### Finding the biaxial strain in the (001) plane at which Si3Ge (Pm) reaches a given density

To find the biaxial strain in the (001) plane that gives Si3Ge (Pm) a density of 3.293 g/cm³ within 0.010 g/cm³, I ran MACE-MPA-0 calculations in MACE 0.3.16. Runs are possible only at -4.5, -3, -1.5 and 0 %.

The first run, at 0 %, gives 3.092 g/cm³. The value so far is too low. Since stretching a crystal usually lowers its density, the next run was -3 %, which gave 3.231 g/cm³.

The last two runs give a linear estimate of about -4.3 %. The next run is at -4.5 %, the nearest setting, and gives 3.300 g/cm³. The result is within the tolerance. The search is finished after three runs.